Which of 14 point defects in crystals that contain gallium has a substitution energy of 3.248 eV, within 0.100 eV, is determined by calculating the substitution energy of one candidate at a time with PBEsol in the unnamed plane-wave code. The change in volume per atom of each candidate is known from earlier calculations and is listed below.

| candidate | crystal structure | defect | change in volume (%) |
|---|---|---|---|
| Al3GaP2N2 | P3m1 | In-doped, cell of 32 atoms | 1.78 |
| ZnGa2O4 | spinel | Ge-doped, cell of 28 atoms | 2.97 |
| Ga3InP4 | Amm2 | Zn-doped, cell of 32 atoms | -1.90 |
| Ga2CuAsSe2 | I-4m2 | Cl-doped, cell of 30 atoms | 1.10 |
| ZnAlGaO4 | Imma | In-doped, cell of 28 atoms | 3.94 |
| ZnGa2S4 | I-4 | Cl-doped, cell of 35 atoms | 1.99 |
| MgGa3Ni4 | R-3m | Si-doped, cell of 32 atoms | -0.34 |
| ThGaIr | P-62m | Ru-doped, cell of 27 atoms | -0.30 |
| GaInCuAgSe4 | I-4 | Hg-doped, cell of 32 atoms | -0.25 |
| La3GaO | Pm-3m | S-doped, cell of 35 atoms | 3.75 |
| GaP | wurtzite | Si-doped, −0.75% biaxial strain in the (0001) plane, cell of 36 atoms | -0.29 |
| GaAgTe2 | I-42d | In-doped, cell of 32 atoms | 1.28 |
| Ga3Pt2 | P-3m1 | Ni-doped, cell of 30 atoms | -1.27 |
| GaIn2Sb3 | Imm2 | As-doped, cell of 30 atoms | -1.43 |

The selection relies on a trend seen in earlier results for point defects in crystals that contain gallium: a larger change in volume per atom mostly accompanies a higher substitution energy.

The search begins with In-doped Al3GaP2N2, which gives 0.560 eV. With the value too low, the next choice is S-doped La3GaO, whose change in volume per atom of 3.75 % is larger. The calculation gives 3.275 eV. The result agrees with the target of 3.248 eV within the tolerance, and this crystal is therefore the one that was sought.